We search for the pressure that brings the lattice parameter a of Ti2SiGe (Pmmm) to 3.57 Å ± 0.01 Å. All runs use PBEsol in Quantum ESPRESSO. Runs are possible only at 0, 5, 10 and 20 GPa.

We start at 0 GPa. The result is 3.63 Å. So far the value is too high. We know that pressure usually shortens the lattice parameters. The search therefore moves to 10 GPa and obtains 3.57 Å. This is within the tolerance, so the search ends.